Calculations with PBEsol, run in SIESTA, are used to find the biaxial strain in the (001) plane that brings the density of ZnTe (zinc blende) to 5.538 g/cm³, allowing 0.005 g/cm³ either way. The choice is limited, as the calculations can be carried out only at -1, -0.5, 0, +0.5 and +1 %.

We begin at 0 %, which yields 5.561 g/cm³.

Because stretching a crystal usually lowers its density, a value that is too high points towards +0.5 %. Running that setting yields 5.538 g/cm³. That is within the tolerance, so the search stops here.